The aim here is to find the pressure at which the lattice parameter a of Ba3Sn2Te7 (I4/mmm) comes to 5.5412 Å, within 0.0060 Å. Each step is a PBEsol calculation run in the unnamed plane-wave code. Calculations are available only at 0, 0.5, 1 and 2 GPa, so the answer has to be one of these settings.

We begin at 0 GPa and obtain 5.5733 Å.

Because pressure usually shortens the lattice parameters and the current value is too high, the search moves to 1 GPa. The result there is 5.5081 Å.

Fitting a straight line to the last two runs puts the target at about 0.49 GPa. We take 0.5 GPa, as close as we can get, and find 5.5405 Å.

That is close enough to 5.5412 Å, and the search stops after three runs.